This record follows a search for the pressure that brings the maximum zone-centre phonon frequency without LO shift of RbCl (rock salt) to 132 cm⁻¹, within 1 cm⁻¹. All runs used MS2 in GPAW. Keep in mind that runs exist for 0, 0.5, 1 and 1.5 GPa only.

The first run, at 0 GPa, gives 117 cm⁻¹. With the first run at the edge of the range and its value too low, there is just one direction left. We continue with 0.5 GPa and obtain 124 cm⁻¹. Drawing a straight line through the last two results, we expect the target at about 1.07 GPa. The run at 1 GPa, the nearest setting we can use, gives 132 cm⁻¹. This is within the tolerance, so the search stops here.